Which of 15 crystals of space group P-4m2 has an effective electron mass of 0.469 mₑ, within 0.100 mₑ? The effective electron mass is calculated for one candidate at a time with PBEsol in SIESTA. Earlier calculations give the minimum direct gap of each candidate. They are listed below.

```
candidate   minimum direct gap (eV)
Li12CrMoN8                     1.93
Li12WMoN8                      2.90
Mg4TeSeS2                      1.83
KLiSnN2                        0.67
Bi2SeCl2O                      1.44
ScTaO4                         2.84
ZnPbS2                         1.63
B2PN                           0.32
Li12MoTeN8                     2.64
CsZrCuN2                       1.17
InBN2                          0.92
Pb2SeS                         0.89
Zr3HfO8                        3.98
CuAgCl2                        0.56
Al3CuP2Se2                     0.89
```

The choice is guided by earlier results for crystals of space group P-4m2. In these, a larger minimum direct gap mostly comes with a larger effective electron mass.

1. Starting with CuAgCl2 gives 0.224 mₑ.
2. Too low. Pb2SeS is chosen next for its larger minimum direct gap of 0.89 eV. The result is 0.478 mₑ.

This crystal is the one sought. The search ends.